The aim is to find, among 12 films that contain magnesium, one with an electron affinity of 2.6 eV (tolerance 0.1 eV). Candidates are calculated one by one using PBE in CP2K. The calculations use structures previously relaxed with a different method, PBEsol.

Previous calculations supply the band gap of each candidate, shown in the table that follows.

```
candidate          crystal structure    film  band gap (eV)
MgHf2O5(001)                    Cmcm  10.4 Å          3.747
CaLi4MgSi2(11-20)                R3m   6.7 Å          0.168
Mg3Zn2O5(110)                 I4/mmm   8.5 Å          2.140
MgGaInO4(11-20)                  R3m   5.0 Å          1.637
MgGeN2(11-20)                   P3m1   9.6 Å          0.749
CaMgO4(001)                   P2_1/c  10.3 Å          3.208
Mg2SnO4(010)                    Pbam  14.7 Å          2.928
Mg2Pt3O8(0001)                  R-3m   9.7 Å          1.796
MgO(10-10)                  wurtzite   5.7 Å          2.803
Mg3ZnO4(010)                    C2/m   6.0 Å          1.465
La2MgTiO6(010)                P2_1/c   5.6 Å          3.312
Mg2P2O7(110)                    C2/m  10.0 Å          4.874
```

Earlier work on films that contain magnesium suggests that their band gaps and electron affinities mostly move in opposite directions, a larger band gap going with a smaller electron affinity. That guided the selection here. The search begins with MgGeN2(11-20), whose electron affinity comes out at 4.1 eV. Too high. Moving to a larger band gap, the search takes MgO(10-10), at 2.803 eV, which returns 2.6 eV. The search ends with this crystal, whose result is within the tolerance.